Using PBEsol in the unnamed plane-wave code, we will search for the share of Pd replaced by Re at which the lattice parameter a of Pd (fcc) comes to 3.872 Å, allowing a deviation of 0.001 Å. You cannot pick any value you like here. Runs are possible at 0, 3.7, 6.25 and 12.5 %, and at no other settings.

Starting at 0 %, the result is 3.875 Å.

At this point the search has one direction open: the first run used an end setting and its value was too high. So 3.7 % is next, and it gives 3.872 Å.

That is within the tolerance of the target, so the search is finished.